### Finding the pressure that gives NbSn2S6 (P-3m1) a chosen maximum zone-centre phonon frequency without LO shift

This record follows a search for the pressure that brings the maximum zone-centre phonon frequency without LO shift of NbSn2S6 (P-3m1) to 371.7 cm⁻¹, within 1.0 cm⁻¹. All runs used rVV10 in the unnamed plane-wave code. Results can be looked up for the settings 0, 2, 4 and 6 GPa, but not for any intermediate setting.

Starting at 0 GPa, we obtain 349.4 cm⁻¹. With the first run at the edge of the range and its value too low, there is just one direction left. We continue with 4 GPa and obtain 364.9 cm⁻¹.

Drawing a straight line through the last two results, we expect the target at about 5.8 GPa. The run at 6 GPa, the nearest setting we can use, gives 371.8 cm⁻¹. This meets the target within the tolerance. In total the search took three runs.